We want the pressure at which Ni3Pd (Fm-3m) has a lattice parameter a of 5.6868 Å, with a tolerance of 0.0050 Å. Each run is a PBEsol calculation in ABINIT. Runs can be done at 0, 3, 6 and 12 GPa, and at no other setting.

Starting at 0 GPa, the calculation gives 5.7176 Å. At this point the result is too high. It is known that pressure usually shortens the lattice parameters. Applying this, the next setting is 3 GPa, and the run gives 5.6903 Å. The result meets the target of 5.6868 Å within the tolerance. The search stops here.